The pressure is sought at which the lattice parameter a of AuCl3 (P2_1/c) reaches 6.30 Å, within 0.01 Å. This is answered by calculations with r2SCAN+D3(BJ) in VASP 6.6.1. Available settings: 0, 0.5, 1, 1.5 and 2 GPa. No other settings can be run.

At 2 GPa, a first value of 6.18 Å is obtained. The present value is too low. The side to search is set by a known relation: pressure usually shortens the lattice parameters. Accordingly 1.5 GPa is used. It yields 6.23 Å. A straight line through the last two results points to about 0.80 GPa. The closest available setting, 1 GPa, gives 6.30 Å. With this, the tolerance is met after three runs. No further runs are made.